Goal: a change in volume per atom of -2.511 % for Cd2SeS (P3m1), within 0.100 %, by varying the pressure. All runs use Stillinger-Weber in LAMMPS. Runs are possible only at 0.5, 1, 1.5 and 2 GPa.

The first run, at 2 GPa, gives -3.280 %. The first run used an end of the available range and gave a value below the target. Only settings on one side remain, so 1 GPa is run next. It gives -1.694 %. Drawing a straight line through the last two runs puts the target at about 1.52 GPa. The run at 1.5 GPa, nearest to it, gives -2.499 %. The tolerance is met, which completes the search after three runs.

Each run from this workflow appears below, in the sequence in which it was made.

| pressure (GPa) | change in volume (%) |
|---|---|
| 2 | -3.280 |
| 1 | -1.694 |
| 1.5 | -2.499 |